To find which of 10 crystals that contain tantalum has a maximum zone-centre phonon frequency without LO shift of 599.94 cm⁻¹ within 20.00 cm⁻¹, I calculated the candidates one by one using the unnamed code at the PBE level. For each candidate, the volume per atom was already available from earlier calculations. These values are as follows.

| candidate | structure | volume per atom (Å³) |
|---|---|---|
| TaAlWC | R3m | 14.25 |
| TaNb2Sb3 | Cm | 21.44 |
| ScTaPb2O6 | Amm2 | 14.21 |
| TaNb2P3 | P-6m2 | 16.00 |
| Ta2NbN3 | P-62m | 11.52 |
| TaInSn2O6 | P4/mmm | 14.04 |
| TaRuO4 | Cmmm | 11.51 |
| TaGaB4 | Pmmm | 9.34 |
| TaCoSi2 | Pmmm | 13.39 |
| Sc2Ta2GaAs | F222 | 18.27 |

Earlier results show a tendency among crystals that contain tantalum: a larger volume per atom mostly goes with a lower maximum zone-centre phonon frequency without LO shift. This served as a guide for the choice.

I began with TaGaB4, which gave 817.48 cm⁻¹.

This is too high, so I turned to a crystal with a larger volume per atom: TaCoSi2, whose volume per atom is 13.39 Å³. It gave 404.65 cm⁻¹.

I estimated the required volume per atom at about 11.47 Å³ with a straight line through the last two points. TaRuO4, at 11.51 Å³, was the closest match left and gave 698.86 cm⁻¹.

A straight line through the last two results put the target at a volume per atom of about 12.14 Å³. Of the remaining candidates, Ta2NbN3 came nearest (11.52 Å³) and gave 688.38 cm⁻¹.

The search ended without a match. From the results so far and the rule that guided the search, the wanted crystal should have a volume per atom between 11.52 Å³ and 13.39 Å³, yet none of the untried candidates falls in that range. The closest result was that of Ta2NbN3, at 688.38 cm⁻¹.